Finding the pressure for a set minimum direct gap in K2TeOF4 (Cmcm)

The search varies the pressure until the minimum direct gap of K2TeOF4 (Cmcm) matches 4.7 eV within 0.1 eV, using r2SCAN in GPAW. Runs are possible at 0, 5, 10 and 20 GPa only.

The initial setting is 0 GPa, and the result is 5.5 eV.

The first result, from a setting at the end of the range, lies above the target. The remaining settings all lie on one side, and the search picks 5 GPa from them. This run returns 5.2 eV.

A straight line through the last two runs reaches the target at about 13.3 GPa. The nearest available setting is 10 GPa, and it gives 5.0 eV.

A linear estimate from the last two runs puts the target near 17.5 GPa. The run at 20 GPa, the closest setting available, gives 4.7 eV.

With this result inside the tolerance, the search concludes after four runs.